This brief looks for the share of Na replaced by Li at which NaBiS2 (R-3m) has a volume per atom of 24.486 Å³, to within 0.100 Å³. The calculations use PBE and are run with the unnamed code. For reference, the available settings are 0, 33.3, 66.7 and 100 %, and no others.

A first run is made at 100 %. The result is 21.762 Å³. Since the first run already used the outermost setting and fell short, only one side of the range is left to try. With 33.3 %, the value comes out at 23.614 Å³.

A linear estimate from the last two runs puts the target near 2 %. The closest setting that can be used is 0 %, and it gives 24.462 Å³. With this, the target of 24.486 Å³ is reached within the tolerance, and no further runs are needed.